Which of 12 crystals that contain zirconium has a formation energy of −3.0898 eV/atom, within 0.0900 eV/atom? Candidates were calculated one at a time with PBEsol in GPAW.

The table below lists the known mean atomic mass of each candidate.

| candidate | structure | mean atomic mass (u) |
|---|---|---|
| ZrHf2C2N | P-3m1 | 81.04 |
| ZrHf3Ti2N6 | C2/m | 67.21 |
| ZrPt | CsCl type | 143.15 |
| ZrV2N3 | P-3m1 | 39.19 |
| ZrV2C | Cmcm | 51.28 |
| BaZrSn2O7 | Imma | 52.54 |
| Ca6ZrO8 | Fm-3m | 30.65 |
| Zr3W2Si3 | P6_3/mcm | 90.70 |
| ZrHfIn6 | I4mm | 119.83 |
| Zr2Sn2Te3SeS4 | Cm | 84.16 |
| ZrSnO4 | I4_1/a | 45.66 |
| ZrCoAs | half-Heusler | 75.03 |

The candidates were ordered using earlier results for crystals that contain zirconium: in those, a higher mean atomic mass mostly meant a higher formation energy.

1. The first candidate was Zr2Sn2Te3SeS4, with a formation energy of −0.7748 eV/atom.
2. This was too high, so a crystal with a lower mean atomic mass came next: Ca6ZrO8, whose mean atomic mass was 30.65 u. It gave −3.1407 eV/atom.

Target met: Ca6ZrO8, with −3.1407 eV/atom, after two runs.